# Searching over shear strain between [100] and [001] for a target mean nearest-neighbour distance in TiO2 (I4_1/amd)

Our question: at what shear strain between [100] and [001] does the mean nearest-neighbour distance of TiO2 (I4_1/amd) reach 1.9416 Å, within 0.0004 Å? We answer it with PET-OMat-S calculations in UPET. Our choice is limited to 0, +1.5, +3 and +4.5 %. Any other setting is outside what we can compute.

Run one, at 0 %, gives 1.9496 Å. We started at the extreme setting. The value was too high. So we can only move in one direction, and +3 % comes next. It gives 1.9428 Å.

The last step went the right way, but not far enough. So we go further, to +4.5 %. It gives 1.9416 Å. This is close enough to the target of 1.9416 Å. We stop here.